The aim is to establish the pressure for which the lattice parameter a of CuRh2Se4 (spinel) lies within 0.02 Å of 10.22 Å. To this end, runs at several settings were made with PET-OMAD-S in UPET. Calculations can be performed only at the following settings: 0, 5, 10, 15 and 20 GPa.

Starting at 5 GPa, one obtains 10.06 Å. The value obtained so far is too low. Since pressure usually shortens the lattice parameters, the next run is made at 0 GPa, which gives 10.21 Å. This result agrees with the target of 10.22 Å within the tolerance, and the search ends after two runs.